Which of 11 lead-doped crystals has a substitution energy of −0.7 eV, within 0.1 eV? To answer this, the substitution energy of one candidate after another is calculated with r2SCAN in the unnamed plane-wave code.

Previous calculations supply the change in volume per atom of all candidates, as shown in the table below.

```
candidate    crystal structure                      defect  change in volume (%)
InAgSe2                  I-42d  Pb-doped, cell of 32 atoms                   3.5
Th3In5                    Cmcm  Pb-doped, cell of 32 atoms                   0.3
Ti4O5                     I4/m  Pb-doped, cell of 36 atoms                   5.4
BaCu2O2               I4_1/amd  Pb-doped, cell of 30 atoms                   4.4
La4InTe3                I4/mmm  Pb-doped, cell of 32 atoms                   0.2
Al2GaCo3                P4/mmm  Pb-doped, cell of 24 atoms                   4.8
Ag2SiTe3                Cmc2_1  Pb-doped, cell of 36 atoms                   1.5
La5Sb3                P6_3/mcm  Pb-doped, cell of 32 atoms                   0.5
In                      I4/mmm  Pb-doped, cell of 27 atoms                   0.7
Ga2Ag2TeSe3               Fmm2  Pb-doped, cell of 32 atoms                   2.2
Co2NiS4               I4_1/amd  Pb-doped, cell of 28 atoms                   6.1
```

In earlier results for lead-doped crystals, candidates with a larger change in volume per atom have mostly had a higher substitution energy. This is used here to narrow the choice. The first candidate is Pb-doped Co2NiS4, and its substitution energy comes out as 2.5 eV. As the result exceeds the target, we turn to a crystal with a smaller change in volume per atom, namely Pb-doped Ga2Ag2TeSe3 (2.2 %), which yields 1.0 eV. The result lies above the target, so the next choice is Pb-doped Th3In5, with a smaller change in volume per atom of 0.3 %. This gives 0.2 eV. To bring the value down toward the target, we move to a smaller change in volume per atom with Pb-doped La4InTe3, whose change in volume per atom is 0.2 %. Its result is −0.7 eV. This crystal is therefore the one that was looked for, and the search ends here.